How I found the pressure for a chosen band gap in Al2O3 (R-3c)

The question is at which pressure the band gap of Al2O3 (R-3c) reaches 8.28 eV, within 0.01 eV. I answered it with HSE06@PBE calculations in GPAW. I took the crystal structures from an earlier relaxation with PBEsol and did not relax them again. My runs are limited to 0, 1.5, 3 and 6 GPa, with nothing in between.

I started at 0 GPa and got 7.98 eV. A run at one limit of the range gave a value that is too low. The search can only move inward from there. Next comes 1.5 GPa, with a result of 8.06 eV.

The straight line through the last two results hits the target around 5.6 GPa. The closest setting is 6 GPa, and that gives 8.28 eV. So 6 GPa does it, with 8.28 eV, close enough to 8.28 eV. It took three runs.

Here are all the runs I just described, in the order I made them:

| pressure (GPa) | band gap (eV) |
|---|---|
| 0 | 7.98 |
| 1.5 | 8.06 |
| 6 | 8.28 |